This search looks for the biaxial strain in the (0001) plane that brings the volume per atom of NbReMo2S8 (P-6m2) to 17.32 Å³, to within 0.03 Å³, using PBE+D3(BJ) calculations in GPAW. The workflow accepts -2.25, -1.5, -0.75 and 0 % as settings and no others.

The first run, at 0 %, gives 17.53 Å³. It is known that stretching a crystal usually gives it more volume. As the value so far is too high, -1.5 % is the appropriate next setting. It yields 17.10 Å³. The linear estimate from the last two runs is about -0.73 %. The run at -0.75 %, the closest available setting, gives 17.31 Å³. That lies within the tolerance, which ends the search.